A crystal with a set formation energy, sought among crystals of space group Cmcm that contain nitrogen

We look among 8 crystals of space group Cmcm that contain nitrogen for one with a formation energy of −0.18 eV/atom, within 0.04 eV/atom. The candidates are calculated one after the other with r2SCAN+rVV10, using VASP 6.6.1. Each candidate's volume per atom, known from earlier work of this kind, is given in the table that follows.

\begin{tabular}{lr}
\hline
candidate & volume per atom (Å³) \\
\hline
GaB2N3 & 9.8 \\
InB2N3 & 10.2 \\
GaP2N3 & 11.0 \\
GaIn2N3 & 13.5 \\
ScB2N3 & 9.2 \\
B3PN2 & 11.2 \\
B3P2N & 13.5 \\
AlB2N3 & 9.3 \\
\hline
\end{tabular}

Within crystals of space group Cmcm that contain nitrogen, earlier calculations suggest that a larger volume per atom usually comes with a higher formation energy. That tendency guides which candidate is tried next.

1. First, GaB2N3 is calculated, giving −0.84 eV/atom.
2. That is too low, so the next candidate is a crystal with a larger volume per atom: B3PN2, whose volume per atom is 11.2 Å³. It gives −0.71 eV/atom.
3. Since the value falls short of the target, the next candidate should have a larger volume per atom. This is GaIn2N3, at 13.5 Å³, which yields −0.17 eV/atom.

Since this agrees with −0.18 eV/atom, the crystal sought has been found, after three runs.